This report covers a search for the share of S replaced by As that gives TiSeS (sheet) a work function of 5.64 eV within 0.02 eV, based on PBE calculations in VASP. The available settings are limited to 0, 8.33, 14.29 and 25 %, and no runs are possible in between.

A first run at 25 % gives a value of 5.81 eV.

Setting 14.29 % was chosen next. The first run, at the end of the available range, had given a value above the target, which leaves only settings on one side. The run with 14.29 % gives 5.71 eV.

A straight line through the last two runs reaches the target at about 6.8 %. The nearest available setting, 8.33 %, gives 5.64 eV.

This agrees with the target within tolerance, which ends the search.